Using PBE in VASP, we look for the biaxial strain in the (0001) plane that brings the volume per atom of Zr5Hf2N7 (R-3m) to 11.70 Å³, within 0.02 Å³. Keep in mind, though, that runs are possible at -2.25, -1.5, -0.75 and 0 % and nowhere in between.

First we try 0 %. That gives 12.00 Å³.

What we have so far is too high. Physics helps here: stretching a crystal usually gives it more volume. Following that, the next setting is -1.5 %, and it gives 11.80 Å³.

Drawing a straight line through the last two points puts the target near -2.25 %, so we go to -2.25 %, the closest available setting, and get 11.69 Å³.

That result is within the tolerance, and the search ends.